This section searches 13 crystals of two elements for a transverse speed of sound of 5.3 km/s ± 0.1 km/s. Calculations use r2SCAN in VASP 6.6.1, one candidate at a time.

The following table lists the known mean atomic mass of each candidate.

<table>
<tr><th>candidate</th><th>mean atomic mass (u)</th></tr>
<tr><td>LuRu (CsCl type)</td><td>138.02</td></tr>
<tr><td>SnO2 (I4_1/amd)</td><td>50.24</td></tr>
<tr><td>Ru3Sb (Cu3Au type)</td><td>106.24</td></tr>
<tr><td>Au2S (Pn-3m)</td><td>142.00</td></tr>
<tr><td>Si3C (P3m1)</td><td>24.07</td></tr>
<tr><td>BaTe (rock salt)</td><td>132.47</td></tr>
<tr><td>Sc7Ti (P-6m2)</td><td>45.32</td></tr>
<tr><td>V2Ga (I4/mmm)</td><td>57.20</td></tr>
<tr><td>PdSi (Pmmn)</td><td>67.25</td></tr>
<tr><td>GaP (zinc blende)</td><td>50.35</td></tr>
<tr><td>VMo (CsCl type)</td><td>73.45</td></tr>
<tr><td>HgTe (P3_221)</td><td>164.09</td></tr>
<tr><td>TiC (zinc blende)</td><td>29.94</td></tr>
</table>

The choice of the next candidate follows a trend seen in earlier results for crystals of two elements: a higher mean atomic mass mostly comes with a lower transverse speed of sound.

1. Candidate 1: Au2S, result 0.6 km/s.
2. This is too low, so a crystal with a lower mean atomic mass is next: Si3C, with 24.07 u. It gives 5.2 km/s.

This is the crystal being searched for, and the search ends.